### Finding the biaxial strain in the (001) plane that gives FeB (Pnma) a target volume per atom

I look for the biaxial strain in the (001) plane that gives FeB (Pnma) a volume per atom of 7.82 Å³, within 0.01 Å³. Method: PBE, run in GPAW 26.7.0. I can only run the calculation at -2.25, -1.5, -0.75 and 0 %.

Starting point 0 %. Result: 8.03 Å³. The value so far is too high. Since stretching a crystal usually gives it more volume, I moved to -1.5 %, which gave 7.89 Å³. A straight line through the last two runs reaches the target at about -2.25 %. The nearest setting available is -2.25 %, which gives 7.82 Å³. That meets the target: -2.25 %, with 7.82 Å³.